At what biaxial strain in the (0001) plane does the minimum direct gap of BN (wurtzite) reach 10.777 eV, within 0.010 eV? Calculations with GLLB-SC in GPAW answer this question. A separate relaxation with PBE supplied the crystal structures. The settings open to calculation are 0, +0.5, +1 and +1.5 %.

The first run, at 0 %, gives 10.807 eV.

With the first run at the edge of the range and its value too high, one side of the range is closed. The next run is at +0.5 %. Its value is 10.737 eV. The results for 0 % and +0.5 % enclose the target of 10.777 eV. These two settings are adjacent among those available. Neither is close enough to the target. The better of the pair is 0 %, at 10.807 eV. A straight line through both results crosses the target at roughly +0.21 %.